Search over pressure for a target change in volume per atom in YSe (rock salt)

At which pressure does the change in volume per atom of YSe (rock salt) come to -4.19 %, to within 0.20 %? Calculations with vdW-DF-cx in SIESTA 5.4.2 are used to answer this. Calculations are available only at the following settings: 1, 2, 3 and 4 GPa.

A first calculation at 2 GPa returns -2.23 %.
As the result exceeds the target and the direction of change is not yet known, a further run follows at 4 GPa, giving -4.16 %.
The deviation from the target is within the tolerance, and the search stops here.